This brief seeks the biaxial strain in the (001) plane that brings the static permittivity of NaH (rock salt) to 10.74 within 0.07, using PBE in Quantum ESPRESSO 7.5. The choice of setting is confined to -1, 0, +1 and +2 %.

A first run at 0 % yields 10.26. This lies below the target, and one point gives no direction. A second run at +1 % returns 10.74. This is within the tolerance, so the search ends.